The question was which of 11 crystals of space group I4mm that contain oxygen had a band gap of 3.336 eV, within 0.070 eV. The band gap was calculated with PBEsol in ABINIT, one candidate at a time. For each candidate, the mean nearest-neighbour distance was available from previous calculations, as the table shows.

```
candidate,mean nearest-neighbour distance (Å)
TaVO5,1.79
TiSnPb2O6,2.08
HfTiPb2O6,2.06
SrLaInO4,2.16
SrLaAlO4,2.07
BaTiPbO4,2.15
Li2TaNbO6,1.93
BaTi2PbO6,2.04
ZrHfPb2O6,2.13
TaNbO5,1.90
BaZr2PbO6,2.18
```

Previous results had indicated that, among crystals of space group I4mm that contain oxygen, a larger mean nearest-neighbour distance usually meant a larger band gap, and candidates were chosen with this in view.

The first candidate was SrLaInO4, whose band gap came out at 2.899 eV. The value lay below the target. The next candidate therefore had a larger mean nearest-neighbour distance: BaZr2PbO6, with 2.18 Å, which gave 3.327 eV. This result met the target of 3.336 eV within the tolerance, so the crystal sought had been identified after two runs.